Biaxial strain in the plane normal to [001] as a control on the volume per atom of ZnS (wurtzite)

We sought the biaxial strain in the plane normal to [001] at which the volume per atom of ZnS (wurtzite) reached 19.59 Å³ to within 0.09 Å³, using PBE calculations in the unnamed code. Runs were possible only at -2.15, -1.02, 0, +0.45, +0.59, +3.15 and +3.88 %.

The first run, at 0 %, gave 20.19 Å³.

-2.15 % came next and gave 19.57 Å³. It was chosen because the value had been too high and stretching a crystal usually gives it more volume.

This was within the tolerance, and the search ended after two runs.

Between the runs, interpolation gave about -2.081 % for exactly 19.59 Å³.